At which biaxial strain in the (0001) plane does the band gap of GeO2 (P3_221) reach 5.08 eV, within 0.01 eV? This is answered with HSE06@PBE calculations in GPAW. These values rest on structures relaxed earlier with PBE. Possible runs are restricted to the settings -1.2, 0, +1.2 and +2.4 %.

We start at 0 % and obtain 5.04 eV.

This is too low, and one run does not show which way to go, so a second run is made at −1.2 %. It gives 5.08 eV. Since this lies within the tolerance, the setting is accepted and the search ends.